The aim is to find which of 12 crystals that contain cadmium has a formation energy of -1.7707 eV/atom, within 0.0600 eV/atom. The formation energy is calculated with SevenNet-l3i5 in SevenNet 0.13.0, one candidate at a time. Previous calculations supply the volume per atom of all candidates, as shown in the table below.

\begin{tabular}{lrr}
\hline
candidate & structure & volume per atom (Å³) \\
\hline
Mg2Zn3CdO6 & R3 & 13.02 \\
Zn3Cd2Te3Se2 & Cm & 29.59 \\
HfCd2O4 & Pbam & 13.38 \\
Cd2Cu2SeS3 & Cm & 22.50 \\
NaCdO2 & R-3m & 13.40 \\
MgZn2CdSe4 & P3m1 & 26.11 \\
ZnCdSi2As4 & I-4 & 23.56 \\
Cd2PbS3 & Imm2 & 29.19 \\
Mn2Cd2Te3Se & P3m1 & 25.42 \\
MnCdTeSe & Cm & 30.61 \\
CdGeAs2 & I-42d & 26.38 \\
CdHg4Te5 & Imm2 & 36.84 \\
\hline
\end{tabular}

Among crystals that contain cadmium, a larger volume per atom has mostly gone together with a higher formation energy in earlier results, and the search uses this as a guide.

Starting with NaCdO2, we obtain -0.9758 eV/atom. The value is above the target. The next candidate therefore has a smaller volume per atom: Mg2Zn3CdO6, at 13.02 Å³, gives -1.7562 eV/atom. That value is close enough to the target of -1.7707 eV/atom, so this crystal is the one sought.